## Which of the crystals that contain nitrogen has the wanted transverse speed of sound

Goal: a transverse speed of sound of 4.541 km/s, within 0.100 km/s. Candidates: 12 crystals that contain nitrogen. Method: PET-OMat-S in UPET 0.3.1, one candidate per run.

The volume per atom of every candidate is known from earlier calculations. Here they are.

| candidate | volume per atom (Å³) |
|---|---|
| ZrCrCN (R3m) | 10.8 |
| Mg3Zn3In4N8 (C2) | 14.2 |
| Al4InN5 (Immm) | 9.4 |
| Al2Ga4As5N (Pm) | 21.0 |
| Zr2RuN3 (P-3m1) | 11.2 |
| NbMo2CN2 (P-6m2) | 10.5 |
| LuScC3N6 (Cm) | 11.7 |
| Ta2W4C5N (Cm) | 10.8 |
| YSc2InN4 (Pmmm) | 12.8 |
| Hf4Cr2CN (P-3m1) | 15.6 |
| ZrNbW2N4 (Pmm2) | 10.8 |
| HfTaCrN3 (P3m1) | 10.3 |

Among crystals that contain nitrogen, earlier results link volume per atom and transverse speed of sound. A larger volume per atom mostly means a lower transverse speed of sound. We pick candidates on that basis.

1. Start with Al2Ga4As5N. The result is 2.933 km/s.
2. The result is below the target. We pick a crystal with a smaller volume per atom. This is Hf4Cr2CN, at 15.6 Å³. It gives 2.529 km/s.
3. Hf4Cr2CN went the wrong way, against the rule of thumb. The volume per atom alone does not decide the result. We continue. To bring the value up, Al4InN5 is chosen (volume per atom 9.4 Å³, smaller). Result: 5.381 km/s.
4. The last two results give a straight line. The target lies at a volume per atom of about 11.2 Å³. Of the candidates left, Zr2RuN3 is closest (11.2 Å³). It gives 4.123 km/s.
5. Linear estimate for the volume per atom: about 10.6 Å³. Nearest remaining candidate: NbMo2CN2, with 10.5 Å³. Result: 5.000 km/s.
6. Too high. Next is ZrCrCN, whose volume per atom is larger (10.8 Å³). The result is 4.537 km/s.

This meets the target. ZrCrCN has 4.537 km/s.